Our goal: tune the share of Ti replaced by Hf until the mean nearest-neighbour distance of ZrTi3O8 (Pm) comes to 1.84 Å, to within 0.01 Å. Each run is an LDA calculation done in VASP. The list of possible settings is short: 0, 33.3, 66.7 and 100 %. Nothing outside that list can be run.

Starting at 33.3 %, we get 1.87 Å. That is too high, and from one run we can't tell which way to go. So we try 66.7 % as well, which gives 1.92 Å. From the last two runs, a linear estimate says about 13 %. We go to 0 %, as close as we can get, and the result is 1.84 Å. Close enough, so no further runs are needed.